Question: which pressure gives NbP (I4_1md) a lattice parameter a of 3.2891 Å, to within 0.0010 Å? Runs with Quantum ESPRESSO at the PBEsol level settle it. We can run at 0, 2.5, 5 and 7.5 GPa and at no other setting.

Starting at 0 GPa, we obtain 3.3192 Å. Because pressure usually shortens the lattice parameters, a result that is too high points to 5 GPa. That run gives 3.2996 Å. From a straight line through the last two runs, the estimate is 7.7 GPa. The run at 7.5 GPa, nearest to it, gives 3.2896 Å. The result is within tolerance, which ends the search after three runs.